**Strain along [001] under uniaxial stress and the uniaxial stress of InAs (zinc blende)**

The task for InAs (zinc blende) is to find the strain along [001] under uniaxial stress that brings its uniaxial stress to -0.840 GPa, within 0.090 GPa, using PBE+D3(BJ)+SOC calculations in SIESTA 5.4.2. Runs can be done at -2, -1, +1 and +2 % only.

First run at +2 %: 0.924 GPa.

Result too high at this point. It is known that more stretching needs more tensile stress. Following that, -1 % was tried and gave -0.415 GPa.

Drawing a straight line through the two latest results puts the target at about -2.0 %, so -2 % is used as the nearest available setting. Result: -0.827 GPa.

Close enough to -0.840 GPa. Done after three runs.